Which strain along [100] under uniaxial stress gives SrTi2PbO6 (I4mm) a volume per atom of 13.513 Å³? The tolerance is 0.030 Å³. Runs with PBE in Quantum ESPRESSO settle this. Each run must use one of the settings -1.5, -0.75, 0, +0.75 and +1.5 %.

The search starts at 0 %. The value there is 13.135 Å³. The result is too low. A second point is needed to find the direction. At +0.75 % the value is 12.970 Å³.

A linear estimate from the last two runs puts the target near −1.72 %. The run is made at −1.5 %, the closest setting. The result is 13.516 Å³. This lies within the tolerance, and the search ends.